**Searching among crystals that contain antimony for a given maximum zone-centre phonon frequency without LO shift**

Worked exercise: from a list of 9 crystals that contain antimony, identify one with a maximum zone-centre phonon frequency without LO shift of 209.1 cm⁻¹, give or take 5.0 cm⁻¹. The calculations use r2SCAN in the unnamed code and are done one by one.

The table lists the candidates together with their mean atomic masses, which are already known.

| candidate | structure | mean atomic mass (u) |
|---|---|---|
| Zn2SiGeSb4 | I-4 | 89.8 |
| Ni3Sb | P6_3/mmc | 74.5 |
| GaSb | zinc blende | 95.7 |
| Ga4BiSbAs2 | Pmm2 | 94.9 |
| GaIn2Sb2As | P3m1 | 103.0 |
| In4SbAs2P | R3m | 95.2 |
| In7Sb6As | R3m | 114.9 |
| In5SbAsP3 | R3m | 86.4 |
| La2Al2InSb | Imm2 | 94.7 |

Among crystals that contain antimony, a higher mean atomic mass has mostly gone with a lower maximum zone-centre phonon frequency without LO shift in earlier results, and this guides which candidate to try. Take La2Al2InSb first. Its calculated maximum zone-centre phonon frequency without LO shift is 334.2 cm⁻¹. Too high, so a higher mean atomic mass is wanted. We take GaIn2Sb2As (103.0 u), which yields 212.9 cm⁻¹. The answer is GaIn2Sb2As, which gives 212.9 cm⁻¹. This took two runs.